# Films that contain aluminium screened for a target electron affinity

We seek, among 10 films that contain aluminium, a crystal with an electron affinity of 4.718 eV. A deviation of 0.050 eV is accepted. Each candidate is calculated separately with PBEsol, using GPAW 26.7.0. Earlier calculations give the band gap for every candidate. The following table lists them.

```
candidate	crystal structure	film	band gap (eV)
Al3Ga2InAs6(010)	Cm	6.1 Å	0.25
AlInSbP(11-20)	R3m	8.4 Å	0.88
BaAlSiH(11-20)	P3m1	10.8 Å	0.45
AlInTe3(0001)	R-3	19.5 Å	0.15
Al2AsP(11-20)	R3m	15.8 Å	0.98
Al2GaInSb4(010)	Cm	4.4 Å	1.19
AlGa2As3(010)	Cm	6.0 Å	0.19
Al5InP6(010)	Cm	11.7 Å	1.15
AlIn2As3(11-20)	P3m1	6.3 Å	0.38
Al2Ga3Sb3As2(010)	Cm	8.4 Å	0.76
```

Among films that contain aluminium, a larger band gap mostly goes with a smaller electron affinity. We use this to guide the search.

The search starts with Al2GaInSb4(010), which gives 3.807 eV.

This is too low. The next candidate should have a smaller band gap. We take BaAlSiH(11-20), with a band gap of 0.45 eV. It gives 3.290 eV.

This result for BaAlSiH(11-20) runs against the rule of thumb. Other factors besides the band gap play a part. The search proceeds. Since the result is too low, we turn to AlInTe3(0001), which has a smaller band gap (0.15 eV). It gives 5.089 eV.

A straight line through the two latest results suggests a band gap of about 0.21 eV. Since AlGa2As3(010) lies nearest, at 0.19 eV, it is calculated next. The value is 4.910 eV.

This is too high. The next candidate should have a larger band gap. We take AlIn2As3(11-20), with a band gap of 0.38 eV. It gives 4.728 eV.

The search is complete after five runs. This is the crystal sought.